We looked for the strain along [001] under uniaxial stress at which the mean nearest-neighbour distance of LiGaO2 (P4/mmm) comes to 1.907 Å, give or take 0.003 Å. All runs were done with PBEsol in GPAW. We only have calculations at -3, -2, -1 and 0 %, so those are the settings to choose from.

We start at 0 %, which gives 1.944 Å. So far the result is too high. We know that stretching a crystal usually moves its atoms apart, so the search moves to -1 %. That run gives 1.925 Å. A linear estimate from the last two runs points to about -1.9 %. We use -2 %, the closest setting available, and get 1.906 Å. This is close enough to the target of 1.907 Å, and the search ends after three runs.

For reference, this is the full set of runs, in the order in which we made them.

<table>
<tr><th>strain (%)</th><th>mean nearest-neighbour distance (Å)</th></tr>
<tr><td>0</td><td>1.944</td></tr>
<tr><td>-1</td><td>1.925</td></tr>
<tr><td>-2</td><td>1.906</td></tr>
</table>